The goal is an in-plane stress of -2.59 GPa for Cd4Te3Se (P-43m), give or take 0.20 GPa. The question is what biaxial strain in the (111) plane gets there. We use LDA calculations in VASP to find out. Runs were possible at a fixed set of settings only. These were -3, -1.5, +1.5 and +3 %.

A first calculation at +3 % gives 2.29 GPa.

It is known that more stretching needs more tensile stress. With the value too high, the search turns to -1.5 %. The result there is -1.24 GPa.

A linear estimate from the last two results points to about -3.2 %. We run the closest setting, -3 %, and get -2.53 GPa.

The value is within the tolerance. No further runs are needed.

All of these runs are collected in the table below. They appear in the order they were made.

| strain (%) | in-plane stress (GPa) |
|---|---|
| 3 | 2.29 |
| -1.5 | -1.24 |
| -3 | -2.53 |